Here the target is a lattice parameter c of 7.53 Å for Si3SnO8 (C2), within 0.01 Å, and the quantity we vary is the share of Si replaced by Ge. Calculations are done with PBEsol in the unnamed plane-wave code. Keep in mind that calculations are available only at 0, 33.3, 66.7 and 100 %, so the answer has to be one of these settings.

We start at 66.7 % and obtain 7.42 Å. Too low. To learn which direction helps, we make a second run at 0 % and obtain 7.23 Å. The direction was wrong. On the other side, at 100 %, we find 7.53 Å. That is within the tolerance, which ends the search after three runs.